This search looked for a density of 8.127 g/cm³, within 0.200 g/cm³, among 13 crystals that contain oxygen. The density was computed candidate by candidate with PBEsol in VASP.

The candidates and their known mean atomic masses are listed below.

```json
[
  {"candidate": "VSbO4", "structure": "I-4m2", "mean atomic mass (u)": 39.4},
  {"candidate": "KNa2AgO2", "structure": "I4mm", "mean atomic mass (u)": 37.5},
  {"candidate": "Mg2Zn3CdO6", "structure": "Pmmm", "mean atomic mass (u)": 37.8},
  {"candidate": "Cs2BrClO6", "structure": "Cm", "mean atomic mass (u)": 47.7},
  {"candidate": "Nb3WO8", "structure": "C2/m", "mean atomic mass (u)": 49.2},
  {"candidate": "LuTaO4", "structure": "Pc", "mean atomic mass (u)": 70.0},
  {"candidate": "YBiO3", "structure": "P-3m1", "mean atomic mass (u)": 69.2},
  {"candidate": "LiGaO2", "structure": "P6_3/mmc", "mean atomic mass (u)": 27.2},
  {"candidate": "Sr2MnBiO6", "structure": "Fm-3m", "mean atomic mass (u)": 53.5},
  {"candidate": "SrTaNO2", "structure": "Pmc2_1", "mean atomic mass (u)": 62.9},
  {"candidate": "Ti3GaO6", "structure": "R3", "mean atomic mass (u)": 30.9},
  {"candidate": "Nb2WO6", "structure": "P4_2/mnm", "mean atomic mass (u)": 51.7},
  {"candidate": "Sc2Zn2CdO6", "structure": "R3m", "mean atomic mass (u)": 39.0}
]
```

Among crystals that contain oxygen, a higher mean atomic mass had mostly gone with a higher density in earlier results. The search used this as a guide, within crystals that contain oxygen only.

For Cs2BrClO6, the first candidate, the result was 4.067 g/cm³.

The result lay below the target. The next candidate, LuTaO4, had a higher mean atomic mass (70.0 u) and gave 9.651 g/cm³.

From the last two points, a straight line gave about 63.9 u for the mean atomic mass at the target. SrTaNO2, with 62.9 u, was nearest among those left and gave 7.961 g/cm³.

This crystal met the target, so the search stopped here.